### Locating a wanted electron affinity among sheets that contain sulfur

Calculations with LDA in GPAW search 8 sheets that contain sulfur for an electron affinity of 4.076 eV, within 0.050 eV, one candidate at a time. All calculations start from structures that r2SCAN+rVV10 had already relaxed. The following table reports the band gap of each candidate as known from earlier calculations.

```
candidate          form  band gap (eV)
W2Te3S     single layer            1.1
MgSnP2S6       2 layers            1.7
SnPS3          3 layers            1.5
CoSbS3         2 layers            0.1
GeSnSeS        2 layers            0.9
Hf2TiS6    single layer            0.6
WS2            5 layers            1.1
Sc2Ge2S5       2 layers            0.9
```

Earlier results for sheets that contain sulfur show that those with a larger band gap mostly have a smaller electron affinity, and this guides the choice of the next candidate.

We begin with Sc2Ge2S5 and obtain 5.353 eV.

That is too high, so the next candidate has a larger band gap: MgSnP2S6, at 1.7 eV. It gives 4.105 eV.

This meets the target of 4.076 eV, so this crystal is the one sought.